The question is which of 13 crystals that contain chlorine has an effective hole mass of 1.9 mₑ, within 0.1 mₑ. The effective hole mass is calculated for one candidate at a time with r2SCAN in GPAW 26.7.0.

For each candidate, the table below lists the minimum direct gap from earlier calculations.

| candidate | structure | minimum direct gap (eV) |
|---|---|---|
| NaAgCl2 | P4/mmm | 3.920 |
| CsKLaAgCl6 | F-43m | 4.075 |
| Cs2Sn2BrCl5 | I4/mmm | 0.808 |
| PbCl2 | Pnma | 4.403 |
| PbCl2 | rutile | 3.527 |
| ScCdS2Cl | P2/m | 1.668 |
| Cd4Bi6ICl | C2 | 0.801 |
| TlCl | rock salt | 2.633 |
| CsCdCl3 | cubic perovskite | 3.009 |
| CsPbCl3 | cubic perovskite | 2.395 |
| RbZn2BCl2O3 | R32 | 4.765 |
| Cd4P6ICl | C2 | 1.844 |
| KClO3 | R3m | 5.437 |

Earlier results for crystals that contain chlorine show that those with a larger minimum direct gap mostly have a larger effective hole mass. This guides the choice of the next candidate. TlCl is calculated first and gives 0.5 mₑ. The result is below the target. I turn to a crystal with a larger minimum direct gap, KClO3 (5.437 eV), which gives 2.5 mₑ. The last two results, on a straight line, call for a minimum direct gap near 4.596 eV. RbZn2BCl2O3 comes closest with 4.765 eV and gives 2.0 mₑ. So this is the crystal that fits the target of 1.9 mₑ. The search ends after three runs.